Finding the uniaxial strain along z that gives ZnS (wurtzite) the wanted volume per atom

The volume per atom of ZnS (wurtzite) depends on the uniaxial strain along z. Target: 19.46 Å³, tolerance 0.03 Å³. Each run is a PBEsol calculation in the unnamed code. We can run at 0, +0.6, +1.2, +1.8, +2.4 and +3 % and at no other setting.

Start at +0.6 %. Result: 19.34 Å³. Current result: too low. From physics, stretching a crystal usually gives it more volume. So the search moves to +1.8 %. Result: 19.57 Å³. The last two points, joined by a straight line, hit the target near +1.23 %. Next run: +1.2 %. Result: 19.46 Å³. That meets the target of 19.46 Å³ within the tolerance. No further runs are needed.